The task is to find, among 12 crystals of space group Amm2 that contain nitrogen, one with a maximum zone-centre phonon frequency without LO shift of 604.8 cm⁻¹, within 10.0 cm⁻¹. Candidates are calculated one by one with PET-MAD-S 1.6 in UPET 0.3.1. The mean nearest-neighbour distance of every candidate has been calculated before. These values appear in the table.

```
candidate,mean nearest-neighbour distance (Å)
Ta2VCN2,2.0055
Al5GaN6,1.9011
Sc2Ga3InN6,2.0811
ZrHf3N2,2.2231
ZrHf2TiN2,2.1626
AlB3P2N2,1.7712
Sc2InB3N6,1.5823
Y2AlIn3N6,2.1838
V2W5N7,2.1414
Ta2NbCN2,2.1022
Sc2Al3InN6,2.0406
Sc5GaN6,2.0831
```

We rely on a trend seen in crystals of space group Amm2 that contain nitrogen. There, the maximum zone-centre phonon frequency without LO shift is mostly lower when the mean nearest-neighbour distance is larger. The trend applies only to crystals of space group Amm2 that contain nitrogen.

1. We start with Ta2VCN2, which gives 748.9 cm⁻¹.
2. This is too high. The next candidate should have a larger mean nearest-neighbour distance. V2W5N7, at 2.1414 Å, gives 607.9 cm⁻¹.

The result matches the target within the tolerance. The search ends with this crystal after two runs.